## The share of C replaced by Si that gives C (diamond) a chosen density

The density of C (diamond) should come to 3.449 g/cm³, within 0.060 g/cm³. The share of C replaced by Si that achieves this is sought with MACE-MPA-0 in MACE. The available settings are 0, 37.5, 50, 87.5 and 100 %, and nothing in between can be run.

Starting at 37.5 % yields 3.174 g/cm³.

That is too low. One run cannot show which way to go, so a second one follows at 50 %. It gives 3.155 g/cm³.

That moved away from the target. On the other side, at 0 %, the value is 3.484 g/cm³.

Here the search ends, since the result is within the tolerance.